**Search among crystals of space group Cmmm that contain oxygen for a target transverse speed of sound**

Which of 15 crystals of space group Cmmm that contain oxygen has a transverse speed of sound of 4.22 km/s, within 0.09 km/s? The transverse speed of sound is calculated with PBE in VASP, one candidate at a time. Each candidate's mean atomic mass is known beforehand and shown in the table below.

\begin{tabular}{lr}
\hline
candidate & mean atomic mass (u) \\
\hline
VAlO4 & 24 \\
IrWO4 & 73 \\
HfSnO4 & 60 \\
Zn2SeO & 56 \\
Mg3ZnO4 & 25 \\
GeSnO4 & 43 \\
W2MoO9 & 51 \\
MnSnO4 & 40 \\
ScNbO4 & 34 \\
KLiTa2O6 & 50 \\
VGaO4 & 31 \\
BiVO4 & 54 \\
YTaO4 & 56 \\
MnGeO4 & 32 \\
MnSiO4 & 25 \\
\hline
\end{tabular}

Earlier results for crystals of space group Cmmm that contain oxygen show that those with a higher mean atomic mass mostly have a lower transverse speed of sound, and this guides the choice.

The search begins with Mg3ZnO4, which gives 4.79 km/s.

Too high. Next comes MnGeO4, whose mean atomic mass is higher at 32 u, and it gives 4.19 km/s.

This is within the tolerance of the target, so this crystal is the one sought.